To identify which of 12 crystals that contain cobalt reaches a density of 8.01 g/cm³, within 0.30 g/cm³, the candidates are calculated in turn with PBEsol in VASP 6.6.1. The table below gives the mean atomic mass, which is known beforehand for each candidate.

<table>
<tr><th>candidate</th><th>mean atomic mass (u)</th></tr>
<tr><td>TiAl8CoCu2 (P422)</td><td>37.48</td></tr>
<tr><td>Mn3Ga2Co6Si (I4/mmm)</td><td>57.16</td></tr>
<tr><td>ZrInFeCo (F-43m)</td><td>80.21</td></tr>
<tr><td>MnCoPd (I4mm)</td><td>73.43</td></tr>
<tr><td>CoNiCu2 (Imm2)</td><td>61.18</td></tr>
<tr><td>Co5Ir3 (Fmm2)</td><td>108.92</td></tr>
<tr><td>MnCoN (Pnma)</td><td>42.63</td></tr>
<tr><td>TiTaCoRu (P4mm)</td><td>97.20</td></tr>
<tr><td>KYCo2O6 (P4/mmm)</td><td>34.19</td></tr>
<tr><td>CaCr4CoO8 (F-43m)</td><td>31.07</td></tr>
<tr><td>Fe5Co4Pt (P4/mmm)</td><td>71.00</td></tr>
<tr><td>FeCo3Ni (R3m)</td><td>58.27</td></tr>
</table>

Earlier results for crystals that contain cobalt show that a higher mean atomic mass mostly goes with a higher density. This is used to guide the choice.

The first candidate is FeCo3Ni, for which a density of 9.20 g/cm³ is obtained. The result exceeds the target, and a candidate with a lower mean atomic mass is therefore chosen, namely MnCoN (42.63 u). It yields 8.10 g/cm³. This crystal matches the target of 8.01 g/cm³, and the search is stopped.